The band gap of 12 crystals that contain aluminium is not yet known. One with 4.486 eV, within 0.050 eV, is wanted. They are calculated one at a time with PBE+D3(BJ) in PySCF 2.15.1. The structures were relaxed with PBEsol before these calculations.

The mean atomic mass of each candidate is listed below. These values are already known.

| candidate | structure | mean atomic mass (u) |
|---|---|---|
| Al2AsP | R3m | 40 |
| InAlSb2 | R3m | 96 |
| Al3GaSb4 | P-4m2 | 80 |
| Al2SbAs | P-4m2 | 63 |
| Al2BP3 | I-4m2 | 26 |
| Al4SbAs3 | P-43m | 57 |
| AlN | rock salt | 20 |
| Al2AsP | Pmc2_1 | 40 |
| GaAlN2 | P4/mmm | 31 |
| LaAlTe3 | I-4m2 | 110 |
| Al2BP3 | C222 | 26 |
| Al2BP3 | C222_1 | 26 |

In crystals that contain aluminium, mean atomic mass and band gap mostly move in opposite directions, according to earlier results. So a higher mean atomic mass points to a smaller band gap. This guides the choice. The first calculation, for Al2AsP (Pmc2_1), gives 1.750 eV. That is too low. The next candidate has a lower mean atomic mass. It is AlN, at 20 u, and it gives 4.521 eV. Its value meets the target of 4.486 eV. This is the crystal that was looked for.